**Crystals of space group R3m that contain selenium screened for a given volume per atom**

The task was to find which of 14 crystals of space group R3m that contain selenium had a volume per atom of 34.053 Å³, within 0.300 Å³. The volume per atom was calculated with PET-OMat-S in UPET for one candidate at a time. The following table lists the mean atomic mass, already known for each candidate.

```
candidate    mean atomic mass (u)
MgZnSe2                        62
MgGeSeS                        52
MgZn4Se5                       68
MgPbTeSe                      110
MgCd4SeS4                      68
Cd5SeS4                        77
Zn2Cd3SeS4                     68
Hg5Se2S3                      126
Cd5Hg3Se4S4                   100
Hg2TeSe                       152
AlTlSeS                        86
MgZn3SeS3                      49
Cd3Hg2Se3S2                   104
MgZnTeSe                       74
```

For crystals of space group R3m that contain selenium, earlier results had shown that the mean atomic mass and the volume per atom mostly rose together, with a higher mean atomic mass giving a larger volume per atom. We relied on this when choosing.

The first candidate was Hg5Se2S3, whose volume per atom came out at 28.492 Å³.

Because the last result was too low, Hg2TeSe, with a higher mean atomic mass of 152 u, was calculated next and gave 33.889 Å³.

This was the crystal we had been looking for, and the search ended there.